We look for the number of layers that brings the ionisation energy of LiHO (P4/nmm) to 5.251 eV, allowing a deviation of 0.010 eV. Each run uses r2SCAN+D3(BJ) in the unnamed code. Calculations can only be carried out at the following settings: 1, 2, 3 and 5 layers.

The first run, at 1 layer, gives 5.444 eV. Next comes 2 layers, which gives 5.306 eV. It is chosen because the first run, made at the extreme setting, gave a value that was too high, so only settings on the opposite side are left to try. Since the last step helped but fell short, the next run goes further, to 5 layers, and gives 5.209 eV. The target lies between the results at 2 layers and 5 layers, so the next run is at 3 layers, between the two. It gives 5.246 eV. Since this value lies within the tolerance, no further run is needed.

The table below lists every run described above, in the order in which it was made.

```
layers  ionisation energy (eV)
1                        5.444
2                        5.306
5                        5.209
3                        5.246
```